# Searching crystals of space group R-3 for a given Debye temperature

We search 11 crystals of space group R-3 for a Debye temperature of 228 K, allowing 20 K. The candidates are calculated one after another with MACE-MPA-0, using MACE. Earlier calculations give the volume per atom of each candidate, as listed in the table below.

```
candidate  volume per atom (Å³)
AlIn2RuO6                11.172
MgZrO3                   12.077
V6Mo                     13.701
CaLu2CrO6                12.799
PdPt3Se8                 20.021
ZnHgC2O6                 11.242
AlGaB2O6                  8.599
KBiO3                    18.080
CaPbC2O6                 13.969
Y2ScAlO6                 11.690
Li2NbSbO6                10.995
```

In crystals of space group R-3, as earlier results show, the Debye temperature is mostly lower where the volume per atom is larger. This points to which candidate to take.

Our first choice is CaLu2CrO6, and its Debye temperature is 393 K. The value exceeds the target, which points to a crystal with a larger volume per atom. CaPbC2O6 has 13.969 Å³, and its calculation gives 322 K. The result is above the target. We therefore turn to a crystal with a larger volume per atom, namely KBiO3 (18.080 Å³), and obtain 248 K. Since this result lies within the tolerance, this crystal is the one sought.